This search looks among 9 films that contain carbon for one with an ionisation energy of 5.181 eV, within 0.050 eV. Candidates are calculated one by one with PBEsol in VASP 6.6.1. For each candidate, earlier calculations provide the mean nearest-neighbour distance. These values are given in the table.

| candidate | crystal structure | film | mean nearest-neighbour distance (Å) |
|---|---|---|---|
| BC2N(110) | P222_1 | 7.7 Å | 1.441 |
| Si7C(11-20) | R3m | 3.7 Å | 2.101 |
| SiCO4(110) | C222_1 | 4.4 Å | 1.434 |
| Al2CO(11-20) | P-6m2 | 8.6 Å | 1.935 |
| KCSN(010) | Pbcm | 16.4 Å | 1.719 |
| BPC2(110) | P222_1 | 11.4 Å | 1.646 |
| Li2CO3(001) | C2/c | 11.2 Å | 1.488 |
| ZnSnTeC(11-20) | R3m | 7.6 Å | 2.171 |
| HfTiC2(10-10) | R-3m | 3.6 Å | 2.087 |

Earlier results for films that contain carbon show a trend. Those with a larger mean nearest-neighbour distance mostly have a lower ionisation energy. We use this to guide the choice.

First, Li2CO3(001) is calculated. The result is 6.110 eV.

This is too high, so the next candidate has a larger mean nearest-neighbour distance: KCSN(010), with 1.719 Å. It gives 5.942 eV.

The result is above the target. The next choice is Al2CO(11-20), with a larger mean nearest-neighbour distance of 1.935 Å. It gives 5.183 eV.

This crystal is the one we looked for. The search ends here.